Volume per atom across crystals that contain niobium

Search among 13 crystals that contain niobium for one with a volume per atom of 10.4 Å³, with a tolerance of 0.5 Å³. The volume per atom of each candidate is calculated in turn, with r2SCAN+rVV10 in the unnamed code.

For guidance, the table gives the known mean atomic mass of every candidate.

```
candidate   structure  mean atomic mass (u)
SrNb6O16         Amm2                    39
Na2TaNbO6         R-3                    42
NbMoSe4            Cm                    84
Nb2VNi           Ama2                    74
Li2Nb4O11        C2/m                    33
Sr2NbBiO6        Amm2                    57
NbMoSi3C5          Cm                    33
Hf2Nb2CN3        P4mm                    75
Nb4Te5S3           Cm                    92
NbSi6C7           R3m                    25
NbN         NiAs type                    53
Nb3Ga           Pm-3n                    87
Sr3CaNb2O9      P-3m1                    42
```

Earlier results for crystals that contain niobium show that those with a higher mean atomic mass mostly have a larger volume per atom. This guides the choice among the candidates.

1. Starting with NbMoSe4, the result is 21.2 Å³.
2. Too high. Next is Li2Nb4O11, which has a lower mean atomic mass (33 u), giving 13.1 Å³.
3. Above target, so the next pick is NbSi6C7, whose mean atomic mass, 25 u, is lower. Result: 10.9 Å³.

The search ends with NbSi6C7, which gives 10.9 Å³, close enough to 10.4 Å³.